Share of Pt replaced by Au needed for the target density of Pt (fcc)

This report tracks a search for the share of Pt replaced by Au that brings the density of Pt (fcc) to 19.88 g/cm³ within 0.10 g/cm³, using r2SCAN in VASP. Only the settings 0, 25, 50, 75 and 100 % are available for runs.

The first run, at 0 %, gives 21.13 g/cm³.

Since the first run, at an extreme setting, came out too high, settings on only one side are left. Next: 50 %, giving 19.87 g/cm³.

The result meets the target of 19.88 g/cm³ within tolerance, and the search is complete.

An interpolation between the runs gives about 49.6 % for exactly 19.88 g/cm³.